This section determines which biaxial strain in the (0001) plane brings the mean nearest-neighbour distance of Hg6TeSe3S2 (P3m1) to 2.647 Å within 0.002 Å, using r2SCAN in the unnamed code. Calculations are available only at -2, -1, 0, +1 and +2 %.

At 0 %, the starting point, the value is 2.637 Å. So far the value is too low. It is known that stretching a crystal usually moves its atoms apart. The next run accordingly used +1 % and obtained 2.646 Å. This lies within the tolerance, and the search ends after two runs.